Which of the crystals of space group Fmmm has the wanted maximum zone-centre phonon frequency without LO shift

Among 12 crystals of space group Fmmm, which one has a maximum zone-centre phonon frequency without LO shift of 273 cm⁻¹, within 3 cm⁻¹? To answer this, we calculate the maximum zone-centre phonon frequency without LO shift with EAM in LAMMPS, one candidate after another.

Each candidate's volume per atom is available from earlier calculations. These values appear in the table that follows.

| candidate | volume per atom (Å³) |
|---|---|
| W2Mo3 | 15.8 |
| TiW4 | 16.2 |
| Fe2Co3Pd3 | 12.8 |
| FeCo7 | 11.2 |
| Ta2WMo2 | 16.6 |
| Fe2Co3Pt3 | 12.4 |
| TiMo6 | 15.9 |
| W2Mo | 15.8 |
| Fe4Ni | 11.5 |
| W4Mo3 | 15.8 |
| TiW2 | 16.4 |
| Fe5Co2 | 11.5 |

The choice is guided by a trend. For crystals of space group Fmmm, those with a larger volume per atom mostly show a lower maximum zone-centre phonon frequency without LO shift.

A first calculation, for TiW2, gives a maximum zone-centre phonon frequency without LO shift of 266 cm⁻¹.

This is too low. The next candidate should have a smaller volume per atom. We take TiMo6, with a volume per atom of 15.9 Å³. It gives 287 cm⁻¹.

The last two results define a straight line. It reaches the target at a volume per atom of about 16.2 Å³. Among those left, TiW4 is closest, at 16.2 Å³, and gives 272 cm⁻¹.

This is the crystal we were looking for.